To find, among 14 crystals that contain selenium, the one with a refractive index of 2.391, within 0.030, I calculated the candidates one by one using PBEsol in the unnamed plane-wave code. For each candidate, the minimum direct gap is known from earlier calculations. Here they are:

| candidate | structure | minimum direct gap (eV) |
|---|---|---|
| Zn5CdSe2S4 | P3m1 | 1.34 |
| ZnSe | P4_2/mnm | 1.39 |
| MgSe | NiAs type | 2.35 |
| Ga2TeSeS | Cc | 1.83 |
| CaLa2Se4 | I-42d | 1.72 |
| LiInSe2 | I-42d | 1.60 |
| MgSe | wurtzite | 2.52 |
| Zn3CdSeS3 | R3m | 1.43 |
| Mg6SeS5 | P-62m | 3.14 |
| AgBSe2 | I-42d | 1.63 |
| LiGaSiSe4 | I-4 | 2.71 |
| Mg4BeSe5 | I-4 | 2.65 |
| Mg2SeS | Pmn2_1 | 2.72 |
| CsAu3Se2 | P-3m1 | 1.84 |

Among crystals that contain selenium, a larger minimum direct gap has mostly gone with a lower refractive index in earlier results, which helped decide which candidate to try.

1. The first candidate was LiInSe2, with a refractive index of 2.463.
2. That is too high, so next I took a crystal with a larger minimum direct gap: CaLa2Se4, whose minimum direct gap is 1.72 eV. It gave 3.022.
3. Contrary to the rule of thumb, CaLa2Se4 took the value further from the target, which shows that the minimum direct gap does not decide everything. The search went on nonetheless. Since the result was above the target, I moved to Mg6SeS5, with a larger minimum direct gap of 3.14 eV, and got 2.399.

That matches 2.391, so this crystal is the one the search was after.